Which of 10 crystals of space group F-43m has a density of 11.545 g/cm³, within 0.300 g/cm³? The density is calculated with MACE-MPA-0+D3(BJ) in MACE, one candidate at a time. Known values of mean atomic mass for all candidates:

| candidate | mean atomic mass (u) |
|---|---|
| MgIn4CdO8 | 51.71 |
| AlInBi2 | 139.94 |
| MgGa4CdO8 | 38.83 |
| HfMnIrGe | 124.57 |
| SiCO4 | 17.35 |
| MgZnAl4O8 | 23.26 |
| SrCaHfSnO6 | 52.09 |
| Cu8SeO3 | 52.94 |
| MgAl4CdO8 | 26.62 |
| HfGeO4 | 52.52 |

The candidates are crystals of space group F-43m. Earlier results for crystals of space group F-43m indicate that a higher mean atomic mass mostly comes with a higher density, and this guides which candidate is tried.

MgAl4CdO8 comes first and gives 4.383 g/cm³. Too low: the search moves to a higher mean atomic mass, choosing HfMnIrGe (124.57 u). The result is 13.765 g/cm³. Above target, so a lower mean atomic mass is needed. Cu8SeO3, at 52.94 u, gives 5.877 g/cm³. Search result: none. The expected mean atomic mass lies between 52.94 u and 124.57 u, according to the search rule and the values computed so far. None of the untried candidates has a mean atomic mass in this range. The closest value, 13.765 g/cm³, belongs to HfMnIrGe.